The density as a selection criterion for crystals of three elements

Target: a density of 5.8 g/cm³, within 0.2 g/cm³, among 11 crystals of three elements. Method: PBEsol in VASP 6.6.1, one candidate per run. For every candidate, the mean atomic mass is known in advance:

```
candidate	mean atomic mass (u)
AlB4N5 (R3m)	14.03
Al5InSb6 (P31m)	81.69
Cu5Br2Cl3 (Immm)	58.39
In3Ag5O4 (Pm)	78.98
AlBP2 (R3m)	24.93
LiRh2Sn (Heusler)	82.87
Na2LiF3 (Immm)	18.32
Ga3TlS4 (I422)	67.72
BaGa3Pt (I4mm)	108.32
ScTi2B6 (R-3m)	22.84
FeCo2Sn3 (Cmmm)	88.31
```

Among crystals of three elements, a higher mean atomic mass has mostly gone together with a higher density in earlier results. The search uses this as a guide. Candidate 1 is In3Ag5O4, giving 7.6 g/cm³. Since the value is too high, the next crystal should have a lower mean atomic mass. The choice is Cu5Br2Cl3, at 58.39 u, and it yields 5.8 g/cm³. The deviation is within the tolerance. The crystal sought has therefore been found after two runs.